The aim is to find the biaxial strain in the (001) plane at which the mean nearest-neighbour distance of CuIr2S4 (spinel) reaches 2.305 Å, within 0.002 Å. This is determined by a series of PBE calculations in VASP 6.6.1. Calculations are available only at the following settings: -4.5, -3, -1.5 and 0 %.

Starting at 0 %, one obtains 2.347 Å. The result up to this point is too high. Given that stretching a crystal usually moves its atoms apart, the setting -3 % is examined next. It gives 2.317 Å. A straight line through the last two results reaches the target at about -4.2 %. The nearest available setting, -4.5 %, gives 2.306 Å. The result lies within the tolerance, so the search is concluded.